# Matching of a target density of states near the Fermi level within a set of crystals that contain titanium

Among 15 crystals that contain titanium, the one with a density of states near the Fermi level of 0.271 states/eV per atom, within 0.030 states/eV per atom, is sought. The density of states near the Fermi level is calculated for one candidate at a time with LDA in VASP.

For each candidate, the mean nearest-neighbour distance has been obtained in earlier calculations. These values are collected in the table below.

| candidate | structure | mean nearest-neighbour distance (Å) |
|---|---|---|
| TiMo3 | Immm | 2.665 |
| TiTaGe2 | Amm2 | 2.683 |
| TiAl4Cu | I4/mmm | 2.599 |
| ScTi6Nb | P-6m2 | 2.837 |
| BaNaTi2O6 | P4/mmm | 2.104 |
| Ti3WC4 | I4/mmm | 2.131 |
| TiVSi2 | Pmm2 | 2.555 |
| TiTaW2Si4 | Pmm2 | 2.550 |
| TiNb2CoCu6 | P4mm | 2.457 |
| TiWSe2S2 | P-6m2 | 2.456 |
| TiMo3N4 | P-3m1 | 2.131 |
| TiMoSi2 | Pmm2 | 2.585 |
| TiTa | Cmmm | 2.778 |
| TiMnPb2O6 | P4/mmm | 2.051 |
| TiWSi | Cmcm | 2.572 |

In earlier results for crystals that contain titanium, the mean nearest-neighbour distance and the density of states near the Fermi level mostly increase together. This relation, limited to crystals that contain titanium, served as a guide in the search.

The first candidate is ScTi6Nb, for which a density of states near the Fermi level of 1.119 states/eV per atom is obtained. This result is too high, so a crystal with a smaller mean nearest-neighbour distance is taken next: Ti3WC4, with a mean nearest-neighbour distance of 2.131 Å. It gives 0.286 states/eV per atom. As this value lies within the tolerance of the target, the search among the crystals was concluded with this candidate.